Among 16 crystals that contain strontium, I looked for one with a maximum zone-centre phonon frequency without LO shift of 277 cm⁻¹ to within 20 cm⁻¹. The calculations were done with PBEsol in the unnamed plane-wave code, one candidate at a time.

From earlier calculations, the bulk modulus of each candidate is already known. Here they are:

```
candidate,bulk modulus (GPa)
SrCuAgGe2 (I-4m2),77.2
Sr3GaO (Pm-3m),42.2
Sr2CaGa3Sn3H3 (R3),44.9
SrNbO3 (cubic perovskite),189.9
SrZn3Ga (I4mm),59.0
SrMgGe (P-6m2),36.5
Sr6SiSN2 (P4/mmm),49.5
SrMgO2 (P4/mmm),111.9
SrReTeO6 (P312),89.4
Sr2MnO3 (Immm),101.2
BaSrZrTiO6 (Pmmm),172.2
SrPt2Si (P6_222),124.4
Sr2VReS6 (Fm-3m),91.3
BaSrCu2S2F2 (P4mm),72.6
Sr2NiCuAs2 (P-6m2),70.5
Sr2NbAlO6 (P4/mmm),176.8
```

Among crystals that contain strontium, a higher bulk modulus has mostly gone with a higher maximum zone-centre phonon frequency without LO shift in earlier results. That helped decide which candidate to try.

The first calculation, for Sr2NbAlO6, gave 757 cm⁻¹. The value is too high, so the next choice was Sr2VReS6, whose bulk modulus is lower at 91.3 GPa. It came out at 484 cm⁻¹. Since the result is above the target, I moved to a lower bulk modulus and took Sr6SiSN2 (49.5 GPa), which gave 439 cm⁻¹. The result lies above the target. The next candidate was SrMgGe, with a lower bulk modulus of 36.5 GPa, and it gave 289 cm⁻¹. Since that is close enough to 277 cm⁻¹, this crystal is the one the search was meant to find, and the search ends after four runs.